I search 9 crystals with the zinc-blende structure for a Debye temperature of 334.59 K, within 7.00 K. Each candidate gets its own Stillinger-Weber calculation in LAMMPS. Each candidate's mean atomic mass, already known beforehand, is in the table below.

```
candidate  mean atomic mass (u)
HgSe                        140
CdSe                         96
CdS                          72
HgTe                        164
ZnTe                         96
GaN                          42
ZnSe                         72
ZnS                          49
HgS                         116
```

The choice follows a trend from earlier results for crystals with the zinc-blende structure: a higher mean atomic mass mostly comes with a lower Debye temperature. My first calculation is for CdSe and gives 255.11 K. That is too low, so I take a crystal with a lower mean atomic mass next: CdS, whose mean atomic mass is 72 u. It gives 331.64 K. This meets the target 334.59 K within the tolerance, and the search ends with this crystal.